The question here is which biaxial strain in the (0001) plane gives Rh2O3 (R-3c) a minimum direct gap of 0.532 eV, within 0.010 eV, and we settled it with PBE calculations in VASP. Calculations are available only at 0, +1, +2 and +3 %, so the answer is limited to these settings.

The first run, at 0 %, gives 0.828 eV.

With the first run at an extreme setting giving too high a value, there was only one way to go, and +2 % was run next, giving 0.647 eV.

From a straight line through the two latest points, the target should lie at about +3.3 %. The closest setting, +3 %, gives 0.536 eV.

This lies within the tolerance around the target of 0.532 eV, so the search ends after three runs.

Taken together, the runs described above are shown in the table below in the sequence in which they were done.

```
strain (%)  minimum direct gap (eV)
0                             0.828
2                             0.647
3                             0.536
```